Question: at which biaxial strain in the (0001) plane does MoN (P6_3mc) reach a volume per atom of 9.81 Å³, to within 0.03 Å³? The answer comes from PBE calculations run in Quantum ESPRESSO 7.5. Runs exist for -2, -1, 0, +1 and +2 % and for no other settings.

Starting at 0 %, we get 10.10 Å³. So far the result is too high. We know that stretching a crystal usually gives it more volume, so the search moves to -1 %. That run gives 9.96 Å³.

The last two points, joined by a straight line, hit the target at about -2.1 %. At -2 %, the nearest setting on offer, the result is 9.82 Å³. This lands within the tolerance around the target of 9.81 Å³, so no further runs are needed.